From a set of 10 crystals that contain selenium, a crystal with a band gap of 2.638 eV, within 0.100 eV, is to be found by successive G0W0@r2SCAN calculations with VASP. The geometries used here were obtained from an earlier relaxation with r2SCAN. The following table gives the mean atomic mass of each candidate, which is known in advance.

| candidate | structure | mean atomic mass (u) |
|---|---|---|
| MgBe3Se4 | P-43m | 46 |
| LiGaSe2 | I-42d | 59 |
| Zn2AlAgSe2S2 | Fmm2 | 61 |
| MgSe | rock salt | 52 |
| LiAlSe2 | I-42d | 48 |
| BeSe | zinc blende | 44 |
| BeCu2GeSe4 | I-4 | 66 |
| CdSe | wurtzite | 96 |
| MgCdSeS | Pmm2 | 62 |
| CdHgSeS | Pmm2 | 106 |

In previous results for crystals that contain selenium, the mean atomic mass and the band gap tend to move in opposite directions, so a higher mean atomic mass is taken to indicate a smaller band gap when candidates are selected. LiGaSe2 is calculated first and gives 3.758 eV. As the result is too high, BeCu2GeSe4 is calculated next, its mean atomic mass of 66 u being higher. It yields 1.151 eV. A linear estimate from the last two results puts the target near a mean atomic mass of 62 u. The nearest remaining candidate, MgCdSeS, with 62 u, yields 3.045 eV. The search was concluded without a match. Based on the results obtained and the selection rule applied, the sought crystal is expected to have a mean atomic mass between 62 u and 66 u, but no untried candidate falls within this interval. The closest result, 3.045 eV, was obtained for MgCdSeS.